Shear strain between [001] and [110] as a control parameter for the band gap of GaP (zinc blende)

At which shear strain between [001] and [110] does the band gap of GaP (zinc blende) come to 1.65 eV, within 0.02 eV? This is determined from r2SCAN+D3(BJ) calculations carried out in the unnamed code. The available runs are restricted to 0, +1.5, +3 and +4.5 %, and no intermediate settings can be computed.

At 0 %, the first calculation yields 1.82 eV. The search began at an extreme of the available settings. The value obtained there was too high, which leaves only settings on one side. Of these, +1.5 % is taken next and gives 1.75 eV. From a linear estimate based on the last two runs, the target lies at about +3.6 %. The next run is therefore made at +3 %, the nearest available setting, and gives 1.64 eV. The target, 1.65 eV, is thus reached within the tolerance after three runs.

A complete record of the runs described above, in the order in which they were made, is given in the following table.

<table>
<tr><th>strain (%)</th><th>band gap (eV)</th></tr>
<tr><td>0</td><td>1.82</td></tr>
<tr><td>1.5</td><td>1.75</td></tr>
<tr><td>3</td><td>1.64</td></tr>
</table>